The target is a density of states near the Fermi level of 1.002 states/eV per atom for ZrNi (Cmcm), within 0.007 states/eV per atom, and the setting to be found is the thickness of a film with (010) faces. All runs use PBE in VASP 6.6.1. The available settings are limited to 5, 10, 15 and 20 Å, and no runs are possible between or beyond them.

The first run, at 15 Å, gives 0.907 states/eV per atom.

The value is below the target. With only one run it is not yet clear which direction raises it, so the next run is at 10 Å, which gives 0.926 states/eV per atom.

The result moved toward the target but did not reach it. Continuing in the same direction, the run at 5 Å gives 1.003 states/eV per atom.

That result is close enough to 1.002 states/eV per atom, and the search stops.